Screening crystals that contain titanium for a chosen value of formation energy

The question is which of 12 crystals that contain titanium has a formation energy of −0.7775 eV/atom to within 0.1000 eV/atom. The formation energy is obtained candidate by candidate from PBEsol calculations in ABINIT. Earlier calculations provide the volume per atom for each of the candidates, which we collect in the table below.

```
candidate              volume per atom (Å³)
TiAlCuPt (F-43m)                       14.1
TiGa2Ag (P-6m2)                        16.0
ZrTi3N4 (Cmmm)                         10.0
ZrTiSn2O6 (P4mm)                       13.4
SrTiO3 (P4mm)                          11.8
HfTi3N4 (Pmmm)                          9.9
BaTiB2O6 (R-3)                         11.9
HfTiO4 (I4_1md)                        11.4
Ti2InB (P6_3/mmc)                      15.8
BaSrTiSnO6 (I-4)                       12.9
TiTaMo2 (Cmm2)                         16.1
TiAlCu (half-Heusler)                  15.8
```

For crystals that contain titanium, earlier results indicate that the volume per atom and the formation energy mostly rise together, with a larger volume per atom going with a higher formation energy. We let this guide the search.

1. We start with Ti2InB and obtain a formation energy of −0.4105 eV/atom.
2. That is too high, so the next candidate should have a smaller volume per atom: TiAlCuPt, with 14.1 Å³, which gives −0.7228 eV/atom.

This is the crystal we were looking for, so the search ends here after two runs.